Searching crystals that contain magnesium for one with a wanted maximum zone-centre phonon frequency without LO shift

To find, among 12 crystals that contain magnesium, the one with a maximum zone-centre phonon frequency without LO shift of 737.72 cm⁻¹, within 20.00 cm⁻¹, I calculated the candidates one by one using r2SCAN in the unnamed code. The table below lists the volume per atom of each candidate, taken from earlier calculations.

<table>
<tr><th>candidate</th><th>volume per atom (Å³)</th></tr>
<tr><td>MgCd2TeO6 (Fm-3m)</td><td>11.7</td></tr>
<tr><td>MgZn2Se3 (P3m1)</td><td>23.9</td></tr>
<tr><td>Mg2TiGeO6 (C2/m)</td><td>9.4</td></tr>
<tr><td>MgSe (P4_2/mnm)</td><td>27.4</td></tr>
<tr><td>MgSnN2 (P3m1)</td><td>14.0</td></tr>
<tr><td>MgIn2O4 (spinel)</td><td>12.8</td></tr>
<tr><td>MgSiP2 (I-42d)</td><td>20.9</td></tr>
<tr><td>Mg2ZrHfO6 (P4/mmm)</td><td>13.5</td></tr>
<tr><td>LiMg2InS4 (I-42m)</td><td>22.8</td></tr>
<tr><td>MgSnN2 (R3m)</td><td>14.1</td></tr>
<tr><td>MgTe (wurtzite)</td><td>33.8</td></tr>
<tr><td>Mg2AgAu (Heusler)</td><td>17.6</td></tr>
</table>

In earlier results for crystals that contain magnesium, the ones with a larger volume per atom mostly have a lower maximum zone-centre phonon frequency without LO shift, so I picked candidates with that in mind. To begin with I took MgZn2Se3, which gave 312.86 cm⁻¹. That is too low, so next I took a crystal with a smaller volume per atom: Mg2TiGeO6, whose volume per atom is 9.4 Å³. It gave 729.75 cm⁻¹. That matches 737.72 cm⁻¹, so this crystal is the one the search was after.